This search asks which biaxial strain in the (11-20) plane gives InCuO2 (R-3m) a minimum direct gap of 2.40 eV, to within 0.01 eV. Each step is an HSEsol calculation in the unnamed plane-wave code. Before these calculations, PBEsol relaxes the crystal structures. Only the settings 0, +0.75, +1.5 and +2.25 % are available for calculation.

At +0.75 %, the calculation returns 2.48 eV. Too high. To find the direction, we add a run at +2.25 % and obtain 2.32 eV. Drawing a straight line through the two latest points puts the target near +1.50 %. At +1.5 %, the nearest setting we can use, the value is 2.40 eV. This result lies close enough to the target of 2.40 eV, and the search ends after three runs.